**Search among crystals that contain palladium for a target volume per atom**

Which of 12 crystals that contain palladium has a volume per atom of 22.34 Å³, within 0.40 Å³? The volume per atom is calculated with rev-vdW-DF2 in VASP, one candidate at a time.

The following table gives the known mean atomic mass of each candidate.

```
candidate      structure  mean atomic mass (u)
PdSeS             Pca2_1                 72.48
LiPd2Sn          Heusler                 84.62
Pd2TeSe3            P2_1                 96.23
Pd3Sn         Cu3Au type                109.49
PdIBr                R3m                104.41
PdSe2               Pbca                 88.12
PdSeO3            P2_1/m                 46.68
PdBi2S6             C2/m                 79.64
Al2Pd       antifluorite                 53.46
ScPdSb      half-Heusler                 91.05
PdPtS2               R3m                 91.41
AlPd3Pb2I2          Imm2                126.81
```

Among crystals that contain palladium, those with a higher mean atomic mass have mostly had a larger volume per atom in earlier results, and the search uses this.

The search starts with PdSe2, which gives 20.12 Å³.

The value falls short of the target, so the next candidate has a higher mean atomic mass. PdIBr, at 104.41 u, gives 26.18 Å³.

Drawing a straight line through the two most recent results points to a mean atomic mass of roughly 94.09 u. Among the candidates left, Pd2TeSe3 lies closest, at 96.23 u, and its calculation returned 21.23 Å³.

No crystal met the search. The wanted mean atomic mass, inferred from the results and the rule guiding the search, lies between 96.23 u and 104.41 u. No remaining candidate has a value in that range. The result nearest to it was Pd2TeSe3's, 21.23 Å³.